The task is to find the share of Si replaced by Ti that brings the lattice parameter c of SiO2 (P3_121) to 5.522 Å within 0.040 Å. To this end, calculations were performed with PBE in VASP 6.6.1. Calculations can be carried out only at the following settings: 0, 33.3, 66.7 and 100 %.

The initial run was made at 33.3 % and produced 5.774 Å.

As the value is too high and the direction of the dependence is not yet known, a second run followed at 0 %, with the result 5.518 Å. This value agrees with the target of 5.522 Å within the tolerance, and the search ends here.